For WMo2 (CdI2 type), a volume per atom of 15.57 Å³ is targeted, with a tolerance of 0.01 Å³. The strain along [0001] under uniaxial stress is varied, and each setting is calculated with PET-OMAD-S in UPET 0.3.1. The search is restricted to -2.4, -1.2, 0, +1.2 and +2.4 %, since runs are possible at these settings alone.

The initial setting is 0 %. It gives 15.46 Å³. The last result was too low. The correction follows from the fact that stretching a crystal usually gives it more volume. The next run was made at +1.2 %. This gave 15.52 Å³. A linear estimate puts the target at roughly +2.2 %. The nearest setting, +2.4 %, gives 15.57 Å³. This value is within the tolerance. The search ends after three runs.